### Locating a target ionisation energy among films with (101) faces

The task is to pick, from 9 films with (101) faces, a crystal with an ionisation energy of 7.1 eV within 0.1 eV. We calculate the ionisation energy with LDA in CP2K, one candidate at a time.

Earlier calculations provide the band gap of each candidate, and we list these values here.

```
candidate      crystal structure                     film  band gap (eV)
Ti2SeO3(101)                   –  10 Å, Se at the surface            0.9
Bi2SeO2(101)              I4/mmm                   11.1 Å            1.2
TiO2(101)                      –   10 Å, O at the surface            2.0
ZrO2(101)               P4_2/nmc                   11.8 Å            3.6
Ge3Se2O4(101)                  –   7 Å, Se at the surface            0.7
Ti2SO3(101)                    –   10 Å, S at the surface            1.5
InTlSe2(101)              I4/mcm                    7.6 Å            1.1
Ge3S2O4(101)                   –    7 Å, S at the surface            1.1
GeO2(101)                      –    7 Å, O at the surface            2.5
```

In earlier results for films with (101) faces, the band gap and the ionisation energy mostly rise together, those with a larger band gap having a higher ionisation energy. We follow this trend in choosing.

The search opens with Bi2SeO2(101), whose ionisation energy is 4.9 eV. This is too low, so we turn to a crystal with a larger band gap: ZrO2(101), with 3.6 eV. It gives 7.2 eV. That settles the search: this crystal is the one that was looked for.